The task is to find the pressure at which the minimum direct gap of MgZn2O3 (P-3m1) reaches 1.945 eV, within 0.020 eV. We answer it with PBE calculations in the unnamed plane-wave code. Calculations are available only at 0, 3, 6, 9 and 12 GPa, so the answer has to be chosen from among these settings.

The search opens with a run at 0 GPa, which gives 1.743 eV. We started at one end of the available settings, and the value there is too low. Only the settings on the opposite side can help, so the next run uses 6 GPa and yields 1.933 eV. Since this lies within the tolerance of the target value, we stop here, having made two runs in total.